This search uses PBE in VASP to find out at which share of C replaced by P the lattice parameter c of TaNbC2 (P-6m2) comes to 5.3538 Å, within 0.0200 Å. The available settings are limited to 0, 5.56, 12.5 and 25 %.

First up is 25 %, giving 5.7869 Å.

Run one used an extreme setting, and its value was too high. That leaves settings on one side only, and 5.56 % comes next, giving 5.4023 Å.

The result moved toward the target without reaching it, so 0 % comes next. It gives 5.3576 Å.

This is close enough to 5.3538 Å, and the search ends.